# Crystals that contain selenium: finding a match for a target minimum direct gap

Here we have 13 crystals that contain selenium, and we want the one whose minimum direct gap is 3.29 eV, within 0.07 eV. We'll compute minimum direct gap candidate by candidate with HSE06+D3(BJ) in VASP 6.6.1. Before any of this, the crystal structures were relaxed using r2SCAN+D3(BJ).

The table below gives the mean atomic mass for all candidates, known in advance.

| candidate | structure | mean atomic mass (u) |
|---|---|---|
| Sb2TeSe2 | C2/m | 106 |
| P8TeSe11 | P1 | 62 |
| SiSe2 | CdI2 type | 62 |
| H8SeC9 | P2_1/c | 11 |
| SnSe2 | CdI2 type | 92 |
| GaSe | P-6m2 | 74 |
| AlSe | R3m | 53 |
| Sn3TeSe8 | R-3m | 93 |
| WSe2 | P6_3/mmc | 114 |
| H2Se6C7 | P-1 | 37 |
| PtSn2Se2S4 | C2/m | 80 |
| AlSe | P-6m2 | 53 |
| Ga2TeSe | P-3m1 | 87 |

Looking at earlier results for crystals that contain selenium, we see that a higher mean atomic mass usually comes with a smaller minimum direct gap. That tells us where to look.

1. First up is Ga2TeSe: 1.32 eV.
2. This is too low. A crystal with a lower mean atomic mass is next. This is H8SeC9, with a mean atomic mass of 11 u. It gives 3.33 eV.

This one meets the target of 3.29 eV within the tolerance, which makes it the crystal we were after.